Among 17 films that contain selenium, the one with an ionisation energy of 6.00 eV, within 0.07 eV, is sought. Candidates are calculated one after another with PBE, using VASP 6.6.1. The table below lists the band gap of each candidate as obtained in earlier calculations.

```
candidate         crystal structure    film  band gap (eV)
MgCd2SeS2(11-20)               P3m1   8.4 Å           1.98
Pb2SeS(110)                  P4/mmm   9.0 Å           0.75
ZnCd3Se2S2(010)                  Cm   4.2 Å           2.09
ZnHg2SeS2(11-20)               P3m1   4.2 Å           1.56
ZnHgSe2(11-20)                  R3m   4.2 Å           1.62
Cd3TeSeS(010)                  Imm2   4.4 Å           1.63
MgPb2Te2Se(110)                I4mm   6.3 Å           0.67
NaGaSe2(101)                 I4/mcm   4.9 Å           1.95
NaBiSeS(100)                 Pmn2_1   6.3 Å           1.14
MgCdSe2(10-10)               P6_3mc  11.2 Å           1.19
Mg5Se2S3(11-20)                 R3m   4.1 Å           2.92
PbSeO3(001)                  P2_1/m   6.4 Å           3.72
InAuTeSe(11-20)                 R3m   4.5 Å           1.85
Mg3HgSeS3(11-20)               P3m1   4.1 Å           2.60
Mg4Te3Se(010)                    Cm   4.5 Å           2.91
Hg3TeSeS(11-20)                P3m1   8.9 Å           0.69
Mg3SeO2(11-20)                P-3m1   5.0 Å           0.18
```

For films that contain selenium, a larger band gap has in earlier results usually been accompanied by a higher ionisation energy. The next candidate was selected accordingly. The first candidate is NaBiSeS(100), with a calculated ionisation energy of 4.48 eV. This result is too low, so a crystal with a larger band gap is taken next: Mg4Te3Se(010), with 2.91 eV. It gives 5.99 eV. Its value lies within the tolerance, and it is thus the crystal sought.